This part concerns Cu (fcc). Using EAM calculations in LAMMPS 22 Jul 2025, I search for the pressure at which its volume per atom is 11.04 Å³, give or take 0.04 Å³. I can only run calculations at the following settings: 0, 3, 6, 9 and 12 GPa.

I started at 0 GPa, which gives 11.81 Å³.

The value so far was too high. Since pressure lowers the volume per atom, I moved to 6 GPa, on the side this points to, and obtained 11.35 Å³.

Drawing a straight line through the last two results, I estimate the target at roughly 10.0 GPa. I ran the closest available setting, 9 GPa, and got 11.15 Å³.

From a straight line through the two most recent points, the target should be near 10.7 GPa. Running at 12 GPa, the closest available setting, gives 10.97 Å³.

The results for 9 GPa and 12 GPa, two neighbouring settings, bracket the target of 11.04 Å³, but both are outside the tolerance, so the search ends without a match. My closest result is 10.97 Å³, for 12 GPa. A straight line between the two results meets the target at about 10.8 GPa.